## Searching crystals of four elements for a target Debye temperature

This page records a search among 12 crystals of four elements for a Debye temperature of 192.3 K (tolerance 20.0 K). Calculations were done one by one with PET-OMat-S in UPET.

From earlier calculations I have the volume per atom for every candidate:

\begin{tabular}{lr}
\hline
candidate & volume per atom (Å³) \\
\hline
ZnTlAsSe (R3m) & 28.088 \\
V2Mo8Si3Ge3 (C2) & 14.486 \\
ScAl2GaN4 (R3m) & 9.541 \\
FeRhBiAs (P3m1) & 18.711 \\
Pd2Pt4Si2Ge (Immm) & 16.157 \\
LaYRh2As2 (Imm2) & 21.296 \\
TaNb3As2N2 (Pmm2) & 14.408 \\
TiTaAl2C4 (C2/m) & 10.315 \\
ScTaRu2Si2 (Pmn2\_1) & 15.417 \\
Nb2PtIrW4 (Pm) & 16.405 \\
MnFeNi5Pt (Immm) & 11.865 \\
Cs2CuPbBr6 (Fm-3m) & 34.736 \\
\hline
\end{tabular}

Earlier results for crystals of four elements show that those with a larger volume per atom mostly have a lower Debye temperature. I used this to guide the choice. I began with MnFeNi5Pt and got 431.4 K. Since the result is above the target, I picked FeRhBiAs, with a larger volume per atom of 18.711 Å³. Its result is 217.5 K. From a linear estimate over the last two runs, the volume per atom should be about 19.518 Å³. The closest remaining candidate is LaYRh2As2 at 21.296 Å³, which gives 209.2 K. That is close enough to 192.3 K, so the search ends with this crystal.